### The shear modulus of crystals of three elements and the search for a target value

Search over 9 crystals of three elements for a shear modulus of 31.6 GPa within 4.0 GPa. Method: MACE-MPA-0 in MACE 0.3.16, one candidate per run.

Each candidate's volume per atom, taken from earlier calculations, is listed below.

```
candidate                  volume per atom (Å³)
ZrNi6Si6 (P6/mmm)                        12.235
Fe5CuSe6 (R-3)                           16.191
Ta2VC3 (Immm)                            10.564
CaLiBi (half-Heusler)                    30.971
ZrTaSi2 (P4/mmm)                         17.927
Al2In3P5 (R3m)                           24.140
NiHgF3 (cubic perovskite)                13.495
Cu2GeTe3 (Cm)                            27.960
CoIrGe2 (P2_1)                           13.871
```

Guide: for crystals of three elements, earlier results show a lower shear modulus mostly where the volume per atom is larger.

For NiHgF3, tried first, the shear modulus comes out at 37.4 GPa. Too high. Next is CoIrGe2, whose volume per atom is larger (13.871 Å³). Result: 53.9 GPa. The rule of thumb fails for CoIrGe2: its result is further from the target. Volume per atom does not settle it, so the search continues. To come down, the search turns to a larger volume per atom: ZrTaSi2 (volume per atom 17.927 Å³) yields 75.1 GPa. ZrTaSi2 moves away from the target, so volume per atom is not the only factor. Continuing. To come down, the search turns to a larger volume per atom: Al2In3P5 (volume per atom 24.140 Å³) yields 34.7 GPa. This is the crystal sought. The search took four runs.